**Search among crystals that contain magnesium for a given formation energy**

This search looked for a crystal among 11 crystals that contain magnesium whose formation energy came to −1.7032 eV/atom within 0.0800 eV/atom, calculating each candidate in turn with PBE in VASP. Values of the mean nearest-neighbour distance, taken from earlier calculations, were available for all candidates and are listed below.

| candidate | structure | mean nearest-neighbour distance (Å) |
|---|---|---|
| Mg3Zn2Cd3O8 | Pmm2 | 2.150 |
| MgSc2N2F2 | F-43m | 2.060 |
| MgCdS2 | R-3m | 2.662 |
| Mg2Ge2Te3Se | P4/mmm | 2.875 |
| MgGa2O4 | spinel | 2.001 |
| MgZnCdSe3 | P3m1 | 2.555 |
| Ba3Mg2Hf3Bi10 | Amm2 | 3.117 |
| MgZn | WC type | 2.876 |
| MgSiN2 | P3m1 | 1.793 |
| Mg3Zn4Se5S2 | R3m | 2.468 |
| Mg10Al3Tl | Cm | 2.900 |

Earlier results for crystals that contain magnesium had shown that those with a larger mean nearest-neighbour distance mostly had a higher formation energy. This guided the choice of candidates. Mg10Al3Tl was calculated first and gave 0.0002 eV/atom. A result that high called for a smaller mean nearest-neighbour distance. The next candidate, MgGa2O4, with a mean nearest-neighbour distance of 2.001 Å, gave −2.1336 eV/atom. The linear estimate from the last two results pointed to a mean nearest-neighbour distance of about 2.182 Å, and Mg3Zn2Cd3O8, whose mean nearest-neighbour distance was 2.150 Å, came closest of the remaining crystals. It gave −1.6733 eV/atom. This crystal met the tolerance, and the search stopped after three runs.